This study searches for the share of Pb replaced by Sn that brings the lattice parameter a of PbSe (rock salt) to 5.937 Å, to within 0.008 Å, using PBEsol calculations in Quantum ESPRESSO 7.5. Runs can be performed at 0, 25, 50, 75 and 100 %, and at no settings in between.

The search begins at 25 %, with a result of 6.064 Å. The result exceeds the target, and one run is not enough to tell which way to go. At 0 %, the second run yields 6.102 Å. The last step went the wrong way, so the next run is at 50 %, on the other side. It gives 6.024 Å. The last step went in the right direction but not far enough, so the next run is at 75 %, further on. It gives 5.980 Å. From the last two runs, a linear estimate puts the target at about 99 %. The closest setting available is 100 %, and there the result is 5.936 Å. That value is close enough to the target of 5.937 Å, and no further runs are needed.